# Matching a set minimum direct gap for ZrHf2SeS5 (P3m1) by varying the biaxial strain in the (0001) plane

The aim is to find the biaxial strain in the (0001) plane at which the minimum direct gap of ZrHf2SeS5 (P3m1) reaches 1.841 eV, to within 0.020 eV. This is determined from calculations with GLLB-SC in GPAW. These calculations start from structures that had already been relaxed with r2SCAN+D3(BJ). Calculations are available only at -1.5, -0.75, 0, +0.75 and +1.5 %.

The first run, at +0.75 %, gives 2.072 eV.

This lies above the target. To establish the direction, a second run is carried out at -0.75 %, which gives 1.894 eV.

On a linear estimate from the two latest runs, the target lies near -1.20 %. The nearest setting is -1.5 %, giving 1.800 eV.

No available setting reaches 1.841 eV within the tolerance. The adjacent settings -1.5 % and -0.75 % give results on either side of it. Setting -1.5 % is the closer, with 1.800 eV, and a linear estimate between the two gives about -1.17 %.